# Search for a prescribed bulk modulus among crystals that contain strontium

PBEsol calculations in the unnamed code, one candidate at a time, are used to find which of 14 crystals that contain strontium reaches a bulk modulus of 186 GPa within 6 GPa.

Previously calculated mean nearest-neighbour distances of the candidates are given below.

| candidate | structure | mean nearest-neighbour distance (Å) |
|---|---|---|
| SrCaHf2O6 | Fm-3m | 2.2143 |
| BaSrCa2Sb2O | I4mm | 2.7759 |
| Sr4TaRhO8 | C2/m | 2.1115 |
| SrCu2S2 | I4/mmm | 2.5115 |
| SrZrAl2O6 | P4/mmm | 1.9768 |
| SrCaS2 | P4/mmm | 2.9071 |
| Ba2Na3SrP3 | Amm2 | 3.0379 |
| SrCaGe2O6 | Pmma | 2.0320 |
| SrAgBiSe3 | P2_1/m | 2.8318 |
| BaSrHfTiO6 | Pmm2 | 2.1046 |
| SrCaSbI | P4/mmm | 3.1630 |
| SrCd4 | I4/mmm | 2.9480 |
| SrMnSO6 | P312 | 1.7864 |
| Sr2HfSiO6 | Fm-3m | 2.0151 |

Earlier results show that crystals that contain strontium with a larger mean nearest-neighbour distance mostly have a lower bulk modulus. The selection follows this trend.

The calculation begins with SrCaS2 and yields 57 GPa. The result falls short of the target. Next is SrZrAl2O6, with a smaller mean nearest-neighbour distance of 1.9768 Å, which yields 205 GPa. A straight line through the last two results puts the target at a mean nearest-neighbour distance of about 2.0962 Å. Of the remaining candidates, BaSrHfTiO6 (2.1046 Å) comes nearest and gives 152 GPa. From a straight line through the last two points, the target lies at a mean nearest-neighbour distance near 2.0226 Å. We calculate Sr2HfSiO6 (2.0151 Å) and obtain 197 GPa. Joining the last two results by a straight line gives a mean nearest-neighbour distance of about 2.0370 Å for the target. SrCaGe2O6, with 2.0320 Å, is nearest and gives 186 GPa. With this result, the crystal matching 186 GPa is found.